The aim is to find, among 14 crystals that contain silver, a crystal whose minimum optical phonon frequency is 83.99 cm⁻¹ within 2.00 cm⁻¹. We calculate one candidate after another, using PET-OMat-S in UPET.

The table below gives the bulk modulus for each candidate, as obtained in earlier calculations.

| candidate | structure | bulk modulus (GPa) |
|---|---|---|
| Al3AgPtRh | P4mm | 138.1 |
| Zn3Ag3Ge2 | Pmm2 | 74.5 |
| CoCu2Ag | P3m1 | 132.5 |
| NiAg3 | Pmm2 | 106.8 |
| Al6CoAg4Pt | P4/mmm | 103.4 |
| Ni5Ag2 | C2/m | 153.0 |
| Zr2NiAg | P4/mmm | 110.0 |
| Ag3BrCl2 | Immm | 40.4 |
| Ni3Ag3Sn2 | P-4m2 | 114.2 |
| AgIrWMo | Pmm2 | 243.9 |
| Ti2Al3AgRu4 | P4mm | 156.2 |
| Mn2NiAgSb2 | R3m | 83.7 |
| Sr2AgAuP2 | P-6m2 | 60.4 |
| Co3Ag3Sn2 | R-3m | 102.2 |

Previous results for crystals that contain silver point to a simple trend, in which those with a higher bulk modulus mostly also have a higher minimum optical phonon frequency. The choice of candidates follows this trend. We start with Sr2AgAuP2, which gives 61.58 cm⁻¹. That is too low, so next comes a crystal with a higher bulk modulus: Ni3Ag3Sn2, whose bulk modulus is 114.2 GPa. It gives 44.03 cm⁻¹. With Ni3Ag3Sn2, the result went away from the target, contrary to the rule of thumb. Clearly the bulk modulus is not the whole story, but we continue. To bring the result up, we choose AgIrWMo, whose bulk modulus is higher at 243.9 GPa. The calculation gives 85.83 cm⁻¹. Its value matches the target of 83.99 cm⁻¹ within the tolerance, so this is the crystal the search was meant to find.